This search covers 10 crystals of space group P4/mmm. The target density is 4.799 g/cm³, with a tolerance of 0.400 g/cm³. One candidate at a time is calculated with MEAM, using LAMMPS.

Before the search, the mean atomic mass is known for all candidates. Here are the values.

```
candidate,mean atomic mass (u)
MnFe5CoNi,56
FeCo6Ni7,59
LiMg,16
TiAlN2,26
CuPt,129
FeNi,57
FePt,125
CoPd,83
CoPt,127
CoNi,59
```

Within crystals of space group P4/mmm, crystals with a higher mean atomic mass mostly show a higher density. This comes from earlier results. It guides which candidate we try.

The first candidate is CoNi. Its density comes out at 8.867 g/cm³. This is above the target. A lower mean atomic mass should help. LiMg has a mean atomic mass of 16 u, and its result is 1.312 g/cm³. A linear estimate from the last two results points to a mean atomic mass of about 36 u. The closest remaining candidate is TiAlN2, with 26 u. Its result is 4.642 g/cm³. This value is close enough to 4.799 g/cm³. The search is complete after three runs.